Finding a set lattice parameter a among crystals of space group P6_3cm

Target: a lattice parameter a of 5.61 Å, within 0.03 Å. Candidates: 8 crystals of space group P6_3cm. Each is calculated in turn with MACE-MPA-0 in MACE 0.3.16.

The table lists the mean atomic mass of all candidates, known beforehand.

| candidate | mean atomic mass (u) |
|---|---|
| ScAgO3 | 40.2 |
| Li8IrO6 | 22.9 |
| Li8TiO6 | 13.3 |
| Li8SiO6 | 12.0 |
| Li8RhO6 | 17.0 |
| Li8GeO6 | 14.9 |
| Li8CoO6 | 14.0 |
| YAgO3 | 49.0 |

For crystals of space group P6_3cm, mean atomic mass and lattice parameter a mostly rise together: a higher mean atomic mass, a larger lattice parameter a. This guides which candidate comes next.

Starting with Li8IrO6 gives a lattice parameter a of 5.66 Å.

Above the target. A lower mean atomic mass is needed, so Li8RhO6 comes next, with 17.0 u. Its result is 5.61 Å.

This is the one that was looked for, with the target of 5.61 Å met.